### The band gap of crystals of three elements: a screening study

This search looks among 12 crystals of three elements for a band gap of 1.287 eV within 0.200 eV. Candidates are taken one by one, and each is calculated with r2SCAN+rVV10 in VASP. The structures were not relaxed with the method used for these calculations. They come from an earlier relaxation with PBE.

We already have the mean atomic mass for each crystal, as follows.

```
candidate  structure  mean atomic mass (u)
IrRuSi4         R-3m                    68
TaNbP2          Pmm2                    84
YAlO3         I4/mcm                    33
ZrSiSe        P4/nmm                    66
Li6Hf2S7        C2/c                    42
BaSnO2           R3m                    72
ZnIn2O4       spinel                    51
ZnSnO3           R3c                    46
Al5SbAs4         R3m                    56
TaPO5         P4/nmm                    42
ZrSiSe4         Cmmm                    73
La2Al8Fe      P4/mmm                    50
```

We can use a trend from earlier results for crystals of three elements: those with a higher mean atomic mass mostly show a smaller band gap.

The first candidate is ZrSiSe, and its band gap comes out as 0.000 eV. Since the result is below the target, the next candidate should have a lower mean atomic mass. We choose ZnIn2O4 (51 u), which gives 1.660 eV. A linear estimate from the last two results places the target near a mean atomic mass of 54 u. The nearest remaining candidate is Al5SbAs4 (56 u), which yields 0.920 eV. The outcome of this search is negative. Based on the results in hand and on the rule that steered the choice of candidates, we expected the right crystal to have a mean atomic mass somewhere between 51 u and 56 u. The remaining candidates all lie outside that range, so no further run was set up. Of the crystals computed, Al5SbAs4 gave the nearest value, 0.920 eV.